Runs with PBEsol in VASP were carried out on TaCoW2 (F-43m) to find the biaxial strain in the (001) plane that gives a density of 16.41 g/cm³, within 0.02 g/cm³. The choice of setting is confined to 0, +1, +2 and +3 %, as runs cannot be performed anywhere else.

A first run was made at +1 %, giving 16.73 g/cm³.

It is known that stretching a crystal usually lowers its density. As the current value is too high, +3 % is chosen for the next run, and a value of 16.41 g/cm³ is obtained.

The value is accepted, since it falls within the tolerance of the target. The search ends after two runs.